This section determines the pressure for which the density of BeSe (zinc blende) is 4.23 g/cm³ within 0.02 g/cm³. All runs use PBEsol in the unnamed code. Runs are available at -2, -1, 0, 0.3, 0.7, 1.5, 3, 5, 7.5 and 10 GPa and at no intermediate or further settings.

At 1.5 GPa, the first calculation gives 4.41 g/cm³. The result so far is too high. Since pressure raises the density, the next run used −1 GPa, which gave 4.28 g/cm³. Drawing a straight line through the last two points puts the target near −1.96 GPa. The run at −2 GPa, the nearest available setting, gives 4.22 g/cm³. The target is reached at −2 GPa, where the value is 4.22 g/cm³.